**Searching crystals of two elements for a target entropy at 298 K**

This part records a search among 9 crystals of two elements for an entropy at 298 K of 11 J/(K·mol of atoms), within 1 J/(K·mol of atoms). Each candidate was calculated on its own with PET-OMAD-S in UPET. Earlier calculations give the mean nearest-neighbour distance for all candidates. I list them below.

```
candidate	structure	mean nearest-neighbour distance (Å)
NbP2	C2/m	2.452
CaSn	Cmcm	3.059
TaV3	Fm-3m	2.639
YPt3	Cu3Au type	2.871
TaPd2	Immm	2.761
Si7Ge	P-43m	2.359
BP	wurtzite	1.953
PtSi2	fluorite	2.491
YZn	CsCl type	3.049
```

The choice of candidates follows earlier results for crystals of two elements: there, those whose mean nearest-neighbour distance is larger mostly have an entropy at 298 K that is higher as well.

The first candidate was YZn. Its entropy at 298 K came out as 42 J/(K·mol of atoms).

The result was above the target, so the next run was Si7Ge, with its smaller mean nearest-neighbour distance of 2.359 Å. It gave 22 J/(K·mol of atoms).

From a linear estimate through the last two results, the target lies near a mean nearest-neighbour distance of 1.980 Å. The closest remaining candidate is BP, at 1.953 Å. It gave 11 J/(K·mol of atoms).

The value is close enough to 11 J/(K·mol of atoms), so this crystal is the one I wanted, found after three runs.